The share of O replaced by S needed for a set mean nearest-neighbour distance of Si2SnO6 (C2)

For Si2SnO6 (C2), find the share of O replaced by S that gives a mean nearest-neighbour distance of 2.19 Å, within 0.03 Å. Method PBE+D3, program SIESTA 5.4.2. The settings are limited to 0, 33.3, 50, 83.3 and 100 %.

At 0 % the result is 1.68 Å. Value too low at the extreme setting of the first run. That leaves settings on one side only. Next: 33.3 %, giving 1.79 Å. Right direction, not far enough. Next 83.3 %: 2.03 Å. The step went the right way but not far enough. 100 % gives 2.19 Å. This is within tolerance, and the search ends after four runs.